We wanted to find the share of Al replaced by Co at which Al (fcc) had a lattice parameter a of 3.8045 Å, give or take 0.0300 Å. For that we ran optB88-vdW in SIESTA. Only the settings 0, 25, 75 and 100 % are admissible for the calculations.

Our first try was at 75 %, which came out at 3.5752 Å.

That was too low, and from one run we could not tell which way to move, so we ran a second one at 25 %. It gave 3.8069 Å. That fell inside the tolerance, and we were done after two runs.